The pressure is varied until the lattice parameter a of La2NiSnO6 (P4/mmm), calculated with MACE-MPA-0 in MACE, lies within 0.004 Å of 3.957 Å. Calculations are available only at 0, 3, 6, 9 and 12 GPa.

The search starts at 12 GPa, which gives 3.922 Å. 9 GPa comes next and gives 3.938 Å. It was chosen because the value so far is too low and pressure usually shortens the lattice parameters. The last two runs, joined by a straight line, point to about 5.4 GPa. At 6 GPa, the nearest available setting, the value is 3.954 Å. That lies close enough to the target of 3.957 Å, and the search stops here.